GaInSbAs (Pmm2): choosing the biaxial strain in the (001) plane to reach a given in-plane stress

To find the biaxial strain in the (001) plane that gives GaInSbAs (Pmm2) an in-plane stress of −2.57 GPa within 0.20 GPa, I ran a series of PET-MAD-S 1.6 calculations with UPET. I could run the calculations only at the following settings: -3, -1.5, +1.5 and +3 %.

A first run at +1.5 % resulted in 1.10 GPa.

The last result was too high, and because more stretching needs more tensile stress, the following run used −3 %. It returned −2.45 GPa.

Since this value lies within the tolerance, no further runs were needed, and the search took two runs in total.